Which of 11 crystals of three elements has a minimum direct gap of 4.8 eV, within 0.1 eV? The minimum direct gap is calculated with PW91 in ABINIT, one candidate at a time. Geometries come from a prior relaxation with PBEsol. For all candidates the mean atomic mass is known and listed below.

<table>
<tr><th>candidate</th><th>mean atomic mass (u)</th></tr>
<tr><td>Au2GeO2 (C2/c)</td><td>100</td></tr>
<tr><td>Li7TaO6 (R3)</td><td>23</td></tr>
<tr><td>KSbO3 (R-3)</td><td>42</td></tr>
<tr><td>HfSnO4 (Cmmm)</td><td>60</td></tr>
<tr><td>Cd2PbSe3 (Imm2)</td><td>111</td></tr>
<tr><td>Al3GaSb4 (P3m1)</td><td>80</td></tr>
<tr><td>Ag2GeO2 (C2/c)</td><td>64</td></tr>
<tr><td>AlInP2 (Cm)</td><td>51</td></tr>
<tr><td>ZrGeO4 (I-4m2)</td><td>38</td></tr>
<tr><td>YTaO4 (P-4m2)</td><td>56</td></tr>
<tr><td>PbZrO3 (Amm2)</td><td>69</td></tr>
</table>

Earlier results for crystals of three elements show that a higher mean atomic mass mostly goes with a smaller minimum direct gap. This guides the choice of candidates.

1. Starting with Au2GeO2 gives a minimum direct gap of 0.9 eV.
2. The value falls short of the target, so the next candidate has a lower mean atomic mass. Li7TaO6, at 23 u, gives 4.8 eV.

This meets the target within the tolerance, so the search ends here with this crystal.